# Finding the strain along [001] under uniaxial stress that gives GeSiC2 (P-4m2) the band gap we want

So, for GeSiC2 (P-4m2): which strain along [001] under uniaxial stress brings its band gap to 2.21 eV, to within 0.01 eV? We'll work it out with GFN1-xTB, using tblite. Keep in mind that the choices are -1, -0.5, 0, +0.5 and +1 %. We can't do a run at any other setting.

First try: +1 %, which gives 2.17 eV.

Too low on the first try, and that was at the end of the range, so there is nothing further in that direction. We go to +0.5 %, which comes out at 2.19 eV.

A linear estimate based on the last two runs says about 0.00 %. The nearest setting we have is 0 %, giving 2.22 eV.

That lands inside the tolerance around the target of 2.21 eV, so we stop.